The task is to find a crystal among 12 films that contain lithium whose ionisation energy is 4.27 eV. A deviation of 0.09 eV is allowed. We calculate one candidate after another with HSE06@PBE in GPAW. The structures used here come from an earlier relaxation with PBE. Previous calculations provide the band gap for all candidates. They are listed in the following table.

| candidate | crystal structure | film | band gap (eV) |
|---|---|---|---|
| Li2AgSb(100) | Cmcm | 12.1 Å | 0.732 |
| Li6TeO6(10-11) | R-3 | 5.0 Å | 4.300 |
| LiZnP(110) | – | 14 Å, Li at the surface | 1.873 |
| Li3P(11-20) | P6_3/mmc | 6.3 Å | 1.640 |
| LiSi2N3(110) | Cmc2_1 | 4.6 Å | 4.495 |
| Li2IrReO6(11-20) | R-3 | 5.1 Å | 1.626 |
| LiHF2(11-20) | R-3m | 7.6 Å | 9.478 |
| Li5Zn7In2P7(110) | – | 14 Å, In at the surface | 1.381 |
| LiYNCl(11-20) | R3m | 7.0 Å | 2.892 |
| LiInO2(001) | I4_1/amd | 4.8 Å | 2.064 |
| Li3PSe2S2(100) | P-42_1m | 15.4 Å | 2.842 |
| Li4CdP2(11-20) | R-3m | 4.4 Å | 2.000 |

We know something about films that contain lithium from earlier results. Their band gap and ionisation energy mostly rise together. So a candidate with a larger band gap likely has a higher ionisation energy.

The first candidate is Li3PSe2S2(100). Its ionisation energy comes out as 6.56 eV. The last result is too high. We therefore try Li2AgSb(100), whose band gap of 0.732 eV is smaller. This gives 3.64 eV. A straight line through the last two results puts the target at a band gap of about 1.187 eV. Of the remaining candidates, Li5Zn7In2P7(110) comes nearest, with 1.381 eV. It gives 4.24 eV. This is the crystal we were looking for. The search stops here.